The question is at which share of Hf replaced by Zr the lattice parameter a of HfO2 (Pbca) reaches 5.2429 Å, within 0.0040 Å. I answered it with SevenNet-l3i5 calculations in SevenNet. Any run would have to use one of 0, 25, 50, 87.5 and 100 %.

The first run, at 100 %, gives 5.2518 Å. Since the first run already used a setting at the end of the range, there was nowhere to go but back. Its value had been too high. I moved to 87.5 %. That run gives 5.2426 Å. That is within the tolerance, so the search stops here.